The task is to find, among 14 crystals that contain tin, a crystal whose minimum direct gap is 3.1 eV to within 0.1 eV. Candidates are computed one by one with HSE03 in VASP. We take the structures as relaxed with r2SCAN, a separate method from the one behind the tabulated values. The table below gives the known mean atomic mass of each candidate.

```
candidate	mean atomic mass (u)
Ge4SnTe4Se (R3m)	99.9
HfSnPb2O6 (P4mm)	80.8
MnSnO3 (R-3)	44.3
SnC (zinc blende)	65.4
K2SnI6 (Fm-3m)	106.5
TiSn3Se2S6 (C2)	62.9
SiGeSnN4 (P2_1/m)	39.4
Sr2MgSn2O7 (P-42_1m)	45.7
K2SnI6 (P4/mnc)	106.5
ZrHfSn2S8 (C2/m)	63.6
PtSnO4 (P2/m)	63.0
ScCuSn2O6 (Amm2)	44.2
Ti2SnPbO6 (P4/mmm)	51.8
BaSr2Sn3O6 (C2)	63.7
```

We choose with a rule drawn from earlier results for crystals that contain tin: a higher mean atomic mass mostly means a smaller minimum direct gap.

We calculate TiSn3Se2S6 first and obtain 0.8 eV. That is too low, so next we take a crystal with a lower mean atomic mass: SiGeSnN4, whose mean atomic mass is 39.4 u. It gives 3.0 eV. Since the result lies within the tolerance, this is the crystal sought and no further candidates need checking.